The aim here is to find the biaxial strain in the plane normal to [001] at which the pressure of ZnO (wurtzite) reaches -0.9 GPa, within 0.2 GPa. This is done with calculations using r2SCAN in the unnamed plane-wave code. No settings other than +0.51, +2.06, +2.49 and +4.48 % can be used in the calculations.

The value at +2.49 %, the first setting tried, is -3.5 GPa. At this stage the value is too low. Since stretching a crystal lowers the pressure in it, the search moved to +2.06 %, and the calculation there gave -2.9 GPa. The last two results suggest, using a straight line, that the target lies at about +0.63 %. The run at +0.51 %, the nearest available setting, gives -0.8 GPa. This is within the tolerance of the target, so the search ends here.

For reference, the runs described so far are summarised below in the order in which they were done.

```json
[
  {"strain (%)": 2.49, "pressure (GPa)": -3.5},
  {"strain (%)": 2.06, "pressure (GPa)": -2.9},
  {"strain (%)": 0.51, "pressure (GPa)": -0.8}
]
```